Which of 9 crystals of space group P4/mmm has a net spin moment per atom of 0.93 μB, within 0.04 μB? To answer this, we calculated the net spin moment per atom of the candidates one at a time, with rev-vdW-DF2 in VASP 6.6.1. The geometries entering these calculations come from an earlier relaxation with PBEsol. Previous calculations provide the density of states near the Fermi level for all candidates, which are summarised in the table that follows.

```
candidate  DOS within 0.2 eV of the Fermi level (states/eV per atom)
La2AlRuO6                                                        0.3
Co5Si3Ge2                                                        0.7
Al2CoCu                                                          0.5
Mn3NiN                                                           0.9
V2MnCo                                                           0.9
FeCo3                                                            1.1
NiAg                                                             1.2
La2AlFeO6                                                        0.3
NiPt                                                             1.6
```

The selection was guided by the trend seen earlier for crystals of space group P4/mmm, in which a higher density of states near the Fermi level mostly comes with a larger net spin moment per atom.

We began with FeCo3 and obtained a net spin moment per atom of 1.79 μB.

Since the value lay above the target, the next candidate was Al2CoCu, which has a lower density of states near the Fermi level of 0.5 states/eV per atom, and its calculation returned 0.00 μB.

With the value below the target, we moved to Mn3NiN, whose density of states near the Fermi level of 0.9 states/eV per atom is higher, and found 0.92 μB.

That matches the target of 0.93 μB, and the search was complete.